Among 12 crystals that contain tantalum, we look for one with a formation energy of -2.9170 eV/atom, to within 0.1000 eV/atom. Candidates are calculated one after another with r2SCAN in the unnamed code.

The mean nearest-neighbour distance of every candidate is already known from earlier calculations. The table lists these values.

| candidate | structure | mean nearest-neighbour distance (Å) |
|---|---|---|
| TaNb6N7 | R-3 | 2.141 |
| LiTaO3 | Pnma | 1.918 |
| TiTa4Al18W | Cmmm | 2.691 |
| MgTa2O6 | Amm2 | 1.867 |
| TaMo2CN2 | P-6m2 | 2.193 |
| NaLi2TaSe3S | Cm | 2.443 |
| ZrHf2TaN4 | P3m1 | 2.233 |
| HfTaC | P3m1 | 2.225 |
| YTiTa2O8 | C2 | 1.952 |
| Ta2WCN2 | P-6m2 | 2.187 |
| TaGaO4 | P2/c | 1.926 |
| Sr2TiTaO6 | P4/mmm | 2.150 |

Earlier results for crystals that contain tantalum show that those with a larger mean nearest-neighbour distance mostly have a higher formation energy. This guides the choice of the next candidate.

1. The calculation for Ta2WCN2, the first candidate, gives -0.7454 eV/atom.
2. Too high, so we move to a smaller mean nearest-neighbour distance. For LiTaO3, with 1.918 Å, the result is -2.8385 eV/atom.

That meets the tolerance. The search ends here after two runs.